# Tuning the density of Ni5AuSn6 (R-3) through the biaxial strain in the (0001) plane

To find the biaxial strain in the (0001) plane at which Ni5AuSn6 (R-3) attains a density of 9.19 g/cm³, within 0.01 g/cm³, we performed a series of SevenNet-l3i5 calculations with SevenNet 0.13.0. Since runs are possible only at -2.25, -1.5, -0.75 and 0 %, the answer is restricted to these values.

We began at 0 %, where the calculation yields 9.06 g/cm³.

It is known that stretching a crystal usually lowers its density. As the current result was too low, this pointed to -1.5 % as the next setting, and the run there gave 9.18 g/cm³.

This value lies within the tolerance, so the search was complete after two runs.